Which crystal has a minimum direct gap of 2.945 eV, within 0.100 eV? There are 15 crystals that contain aluminium to choose from. We calculate the minimum direct gap for one at a time, with PBEsol in VASP 6.6.1. For every candidate we already know the mean atomic mass. The table gives it.

| candidate | structure | mean atomic mass (u) |
|---|---|---|
| YAl4N5 | I4/m | 27 |
| LuAl2BO6 | R32 | 34 |
| AlBSbAs | R3m | 59 |
| AlIn2As3 | Pm | 80 |
| AlGaCO | P6_3mc | 31 |
| MgAlGa3CdSe8 | R3m | 72 |
| Al3Ga2InAs2P4 | P1 | 51 |
| ScAl3N4 | Pm-3m | 23 |
| Sc3Al3Ga2N8 | P3m1 | 29 |
| InAlN2 | P-3m1 | 42 |
| Sr2TaAlO6 | I4/m | 48 |
| Zn2AlGa3O8 | R-3m | 35 |
| Al3B2P5 | R3m | 26 |
| YAl2InN4 | P2/m | 39 |
| AlGaIn3As3P2 | Cm | 73 |

Among crystals that contain aluminium, a higher mean atomic mass mostly goes with a smaller minimum direct gap. This is known from earlier results, and it guides our choice.

We start with AlIn2As3. The result is 0.239 eV. We are too low. A crystal with a lower mean atomic mass should help. LuAl2BO6 has 34 u and gives 3.580 eV. A linear estimate from the last two results gives a mean atomic mass of about 43 u. Among the crystals left, InAlN2 is nearest, at 42 u. There we get 1.493 eV. Fit a straight line to the last two results. The target then lies at a mean atomic mass of roughly 36 u. So we take Zn2AlGa3O8, whose mean atomic mass is 35 u. It gives 2.917 eV. For Zn2AlGa3O8 we get 2.917 eV. This is close enough to 2.945 eV. In total we made four runs.